### Crystals of space group P2/m: search for a given net spin moment per atom

To find which of 15 crystals of space group P2/m reaches a net spin moment per atom of 1.88 μB within 0.07 μB, we ran PBE calculations in VASP, one candidate at a time.

Values of mean nearest-neighbour distance for all candidates were available from earlier calculations:

\begin{tabular}{lr}
\hline
candidate & mean nearest-neighbour distance (Å) \\
\hline
CrFeAs4 & 2.4026 \\
FeNiO2 & 2.0899 \\
Mg5CuO6 & 2.0700 \\
Fe2CoPt & 2.6178 \\
CoCu2Ag & 2.6209 \\
FeNi & 2.4927 \\
CrMo3N4 & 2.1177 \\
Fe7Co & 2.4554 \\
TiV2WO8 & 1.9395 \\
LiFe2AgO4 & 1.9746 \\
NbV3O8 & 1.9234 \\
CoNi2Pt & 2.5790 \\
CrAgWS4 & 2.3802 \\
ZnFe6Ge & 2.4694 \\
Fe2CoPd & 2.6118 \\
\hline
\end{tabular}

For crystals of space group P2/m, earlier results indicated that the net spin moment per atom is mostly larger where the mean nearest-neighbour distance is larger. The choice was guided by this.

1. First calculated was CrFeAs4, with a net spin moment per atom of 0.00 μB.
2. The value was below the target. We moved to a larger mean nearest-neighbour distance and took Fe2CoPt (2.6178 Å), which gave 1.86 μB.

The result was within the tolerance, and the search ended with this crystal.